We have been determining, by calculation with PET-OMat-S in UPET 0.3.1, which pressure gives Sr2TiSnO6 (Pmm2) a mean nearest-neighbour distance of 2.102 Å to within 0.001 Å. Our runs are restricted to 0, 2.5, 5 and 7.5 GPa, which means any answer must come from among these points.

At 0 GPa, the first calculation returned 2.110 Å.

The value obtained so far was too high, and since pressure usually brings the atoms closer together, the search moved to 5 GPa, which gave 2.102 Å.

That is close enough to the target of 2.102 Å, and no further runs were needed.